## Searching crystals of space group Pmm2 for a crystal with a given density of states near the Fermi level

We search 11 crystals of space group Pmm2 for one with a density of states near the Fermi level of 0.86 states/eV per atom, within 0.03 states/eV per atom, and calculate the density of states near the Fermi level with PBE in VASP 6.6.1 for one candidate at a time. Earlier calculations provide the volume per atom of each candidate, listed below.

```
candidate	volume per atom (Å³)
CoNi3PdPt3	13.423
Au5PdSn2	18.996
ZrTiSi2	16.387
Ca2Ag2SbAs	25.274
Li3Al2Pd3	14.361
Ag2Hg2BrCl3	27.438
Au6GeSn	18.934
RuSnPb2O6	13.622
Ru5Mo3	14.518
In2Au2SbAs2P	27.178
MgCuPCl	22.818
```

The search relies on earlier results for crystals of space group Pmm2, in which a larger volume per atom mostly comes with a lower density of states near the Fermi level.

The first candidate is Au5PdSn2, and its density of states near the Fermi level comes out at 0.29 states/eV per atom. We are below the target and move to a smaller volume per atom: CoNi3PdPt3, at 13.423 Å³, yields 1.38 states/eV per atom. A linear estimate from the last two results suggests a volume per atom of roughly 16.082 Å³. The closest remaining candidate is ZrTiSi2, with 16.387 Å³, whose calculation yielded 0.53 states/eV per atom. By linear estimate from the last two results, the target lies near a volume per atom of 15.236 Å³. The closest remaining candidate, Ru5Mo3 at 14.518 Å³, gives 1.06 states/eV per atom. With four runs complete, we find no crystal that meets the goal of 0.86 states/eV per atom. The data and the guiding rule call for a volume per atom from 14.518 Å³ to 16.387 Å³, and no untried candidate lies in that window. The closest we get is 1.06 states/eV per atom, for Ru5Mo3.